For Li2MgSi2O6 (R-3), which pressure gives a change in volume per atom of -18.134 %, within 0.700 %? We answer this with calculations in VASP 6.6.1, using PBE. Only the settings 3, 6, 9 and 12 GPa are available for calculation.

The search starts at 12 GPa. The result there is -21.648 %. With the first run already at an end of the range and its value too low, there was just one direction left to go. Moving that way to 9 GPa gave -20.006 %. A straight line through the last two runs reaches the target at about 5.6 GPa. The nearest available setting is 6 GPa, which gives -18.177 %. This is within the tolerance of the target, and the search is complete.